InP (wurtzite): finding the strain along [11-20] under uniaxial stress that gives the wanted volume per atom

Our target is a volume per atom of 25.297 Å³ for InP (wurtzite), within 0.010 Å³. We vary the strain along [11-20] under uniaxial stress and calculate each setting with PBEsol in VASP. We restrict the search to -2.4, -1.6, -0.8 and 0 %, since the setup allows runs at these settings only.

The first run, at -2.4 %, gives 25.102 Å³. The last run leaves the value too low. It is known that stretching a crystal usually gives it more volume. Accordingly, the next run takes -1.6 %, giving 25.200 Å³. The last two runs define a straight line that meets the target at roughly -0.81 %. We take -0.8 %, the nearest available setting, and obtain 25.296 Å³. The search ends here: -0.8 % gives 25.296 Å³, which meets the target.